Shear strain between [11-20] and [1-100] as a route to a target band gap in GaAs (wurtzite)

At which shear strain between [11-20] and [1-100] does the band gap of GaAs (wurtzite) reach 1.142 eV, within 0.010 eV? Calculations with HSE06@PBE in GPAW answer this. The structures used here had been relaxed beforehand with r2SCAN. Runs could be performed at 0, +2.25, +4.5 and +6.75 % and at no other settings.

The search begins at 0 %, which gives 1.213 eV. With the first run placed at the extreme end of the range and its result too high, the search could only move in one direction. +4.5 % was therefore tried next, giving 1.041 eV. The last two runs, joined by a straight line, point to about +1.9 %. The closest available setting, +2.25 %, gives 1.136 eV. The result falls within the tolerance, which concluded the search.

For reference, the following table gathers every run described above in the sequence in which it was made.

| strain (%) | band gap (eV) |
|---|---|
| 0 | 1.213 |
| 4.5 | 1.041 |
| 2.25 | 1.136 |